**Adjusting the biaxial strain in the (100) plane to reach a wanted Fermi velocity in RbMnTe2 (I-4m2)**

Exercise: find the biaxial strain in the (100) plane for which the Fermi velocity of RbMnTe2 (I-4m2) equals 3.67 ×10⁵ m/s to within 0.01 ×10⁵ m/s. We use PBE, as implemented in GPAW 26.7.0. The allowed settings are 0, +1, +2 and +3 %, and no others.

Start with a run at +3 %. This gives 3.59 ×10⁵ m/s. A first result below the target at the outermost setting leaves only one direction open. The search therefore turns to +1 % and finds 3.67 ×10⁵ m/s. That is close enough to 3.67 ×10⁵ m/s. No further run is needed.